At which pressure does the minimum direct gap of Hf3TiO8 (P-4m2) reach 2.29 eV, within 0.01 eV? We answer this with calculations using PBEsol in VASP. The atomic positions and cells had already been relaxed with PBE. Settings in between cannot be run. The allowed settings are 0, 4, 8, 12 and 16 GPa.

A first run at 0 GPa gives 2.22 eV.
The first run sits at one end of the available settings. Its value is too low. Settings on one side remain to be tried. Next comes 8 GPa, with a result of 2.27 eV.
A linear estimate from the last two runs points to about 11.2 GPa. We take the nearest setting, 12 GPa. The result is 2.29 eV.
This result matches 2.29 eV within the tolerance. So the search is complete.